Here the question is which of 14 crystals that contain silicon gives a minimum direct gap of 2.8 eV. A deviation of 0.2 eV is allowed. The minimum direct gap is calculated candidate by candidate, using revPBE in Quantum ESPRESSO 7.5.

The mean atomic mass is already available for all candidates. The table gives it.

```
candidate    structure  mean atomic mass (u)
SiO2          I4_1/amd                  20.0
SiO2             P2_13                  20.0
MgSiN2            R-3m                  20.1
SiGeO4            Cmmm                  27.5
MgSiN2          Pna2_1                  20.1
SiO2            P6_222                  20.0
MgSiN2           I-42d                  20.1
SiO2            P3_221                  20.0
TiSiO4             I-4                  23.3
SiGe       zinc blende                  50.4
SiGeO4             I-4                  27.5
SiGe             P-6m2                  50.4
SiO2          P4_12_12                  20.0
SiC           wurtzite                  20.0
```

Earlier results for crystals that contain silicon show a trend. Those with a higher mean atomic mass mostly have a smaller minimum direct gap. This guides the choice.

The search begins with SiC. The minimum direct gap is 4.0 eV. Too high. The next candidate needs a higher mean atomic mass. That is SiGeO4 (Cmmm), at 27.5 u. Its result is 2.7 eV. The search ends here. This crystal is the one sought.